## Biaxial strain in the (110) plane as a route to a target mean nearest-neighbour distance in Ni6SbTe2 (I4mm)

The question here is the biaxial strain in the (110) plane at which Ni6SbTe2 (I4mm) attains a mean nearest-neighbour distance of 2.4931 Å, within 0.0010 Å, and it is answered by calculations with LDA in VASP 6.6.1. Runs could be performed at -1, 0, +1 and +2 % and at no other settings.

A first calculation at 0 % gives 2.5004 Å. The value so far was too high. Since stretching a crystal usually moves its atoms apart, the next run moved to -1 %, which gave 2.4932 Å. Since this is within the tolerance of the target value, the search was complete after two runs.